Which of 12 crystals of space group F-43m that contain oxygen reaches a Young's modulus of 162.8 GPa, within 7.0 GPa? To answer this, I computed the Young's modulus of one candidate at a time with PET-OMat-S in UPET.

Earlier calculations provide the volume per atom for each of the candidates. These values are collected in the table below.

| candidate | volume per atom (Å³) |
|---|---|
| SnSiO4 | 22.75 |
| Ni4SiGeO8 | 9.91 |
| SrNiWPbO6 | 12.95 |
| TiGeO4 | 23.14 |
| SrCaTaAlO6 | 11.88 |
| BaSrMgReO6 | 13.20 |
| MgSc4NiO8 | 12.24 |
| Na4WMoO8 | 14.10 |
| SiGeO4 | 19.17 |
| HfSiO4 | 23.34 |
| BaSrVSbO6 | 13.47 |
| Al4NiPdO8 | 10.26 |

I chose candidates using a trend seen in earlier results for crystals of space group F-43m that contain oxygen: those with a larger volume per atom mostly have a lower Young's modulus.

The first candidate was Ni4SiGeO8, for which I obtained a Young's modulus of 230.6 GPa.

This is too high, so I turned to a crystal with a larger volume per atom: Na4WMoO8, whose volume per atom is 14.10 Å³. It gave 72.4 GPa.

A linear estimate from the last two results places the target near a volume per atom of 11.71 Å³. The nearest remaining candidate is SrCaTaAlO6, with 11.88 Å³, which gave 250.8 GPa.

Drawing a straight line through the two most recent points, I expect the target at a volume per atom of roughly 12.98 Å³. I therefore calculated SrNiWPbO6, whose volume per atom of 12.95 Å³ is the closest left, and obtained 166.0 GPa.

This crystal is therefore the one I was looking for.